Which of 13 crystals with the zinc-blende structure has a bulk modulus of 39 GPa, within 6 GPa? Candidates were calculated one at a time with PET-OMAD-S in UPET 0.3.1.

Values of the mean nearest-neighbour distance from earlier calculations are given below for all candidates.

| candidate | mean nearest-neighbour distance (Å) |
|---|---|
| SiC | 1.8870 |
| InAs | 2.6383 |
| AlAs | 2.4593 |
| CdS | 2.5236 |
| SnC | 2.1795 |
| InN | 2.1610 |
| TiN | 1.9697 |
| ScN | 2.0954 |
| ZnSe | 2.4404 |
| MgS | 2.4465 |
| GeSn | 2.6458 |
| CdTe | 2.8129 |
| CuS | 2.2198 |

For crystals with the zinc-blende structure, a larger mean nearest-neighbour distance had mostly gone with a lower bulk modulus in earlier results, and this was used to decide which candidate to try. ScN came first and gave a bulk modulus of 142 GPa. Since the value exceeded the target, InAs, with its larger mean nearest-neighbour distance of 2.6383 Å, was taken next, giving 54 GPa. By a straight line through the last two points, the target lay at a mean nearest-neighbour distance of about 2.7308 Å. Among the remaining candidates CdTe was nearest (2.8129 Å) and gave 41 GPa. This was the crystal that was sought, and the search stopped after three runs.